The task: find, among 9 point defects in crystals that contain selenium, a crystal whose change in volume per atom comes within 0.060 % of 0.557 %. SevenNet 0.13.0 computes one candidate after the other with SevenNet-0+D3(BJ).

Earlier work has calculated the distance to the site's neighbours for all candidates. The table lists them.

```json
[
  {"candidate": "Ga2In2SeS3", "crystal structure": "P3m1", "defect": "Br-doped, cell of 32 atoms", "mean distance to neighbours (Å)": 2.775},
  {"candidate": "Hf4TeSe6S", "crystal structure": "Pm", "defect": "P-doped, cell of 24 atoms", "mean distance to neighbours (Å)": 2.564},
  {"candidate": "TiSn2Se6", "crystal structure": "P-3m1", "defect": "Bi-doped, cell of 36 atoms", "mean distance to neighbours (Å)": 2.837},
  {"candidate": "Ga3InSe3S", "crystal structure": "P3m1", "defect": "8.33% Cl", "mean distance to neighbours (Å)": 2.541},
  {"candidate": "ZnSe2", "crystal structure": "Pa-3", "defect": "Sb-doped, cell of 24 atoms", "mean distance to neighbours (Å)": 2.657},
  {"candidate": "AlGa5In2Se8", "crystal structure": "P3m1", "defect": "Hg-doped, cell of 64 atoms", "mean distance to neighbours (Å)": 2.636},
  {"candidate": "TiSn2Se3S3", "crystal structure": "P3m1", "defect": "Ga-doped, cell of 36 atoms", "mean distance to neighbours (Å)": 2.551},
  {"candidate": "W2Mo2SeS7", "crystal structure": "P3m1", "defect": "25% V", "mean distance to neighbours (Å)": 2.396},
  {"candidate": "ZnGeSeC", "crystal structure": "I2_12_12_1", "defect": "25% Li", "mean distance to neighbours (Å)": 2.156}
]
```

Earlier data on point defects in crystals that contain selenium suggest that the distance to the site's neighbours and the change in volume per atom rise together: a larger distance to the site's neighbours mostly comes with a larger change in volume per atom. The choice of candidates follows this.

First up is W2Mo2SeS7 with 25% V, yielding -0.475 %. Since the value lies below the target, we choose Sb-doped ZnSe2 for its larger distance to the site's neighbours, 2.657 Å. Its result is 0.841 %. A linear estimate from the last two results points to a distance to the site's neighbours near 2.601 Å. The closest candidate left is Hg-doped AlGa5In2Se8, at 2.636 Å, which yields 0.535 %. The result meets the target of 0.557 %, so this crystal is the answer.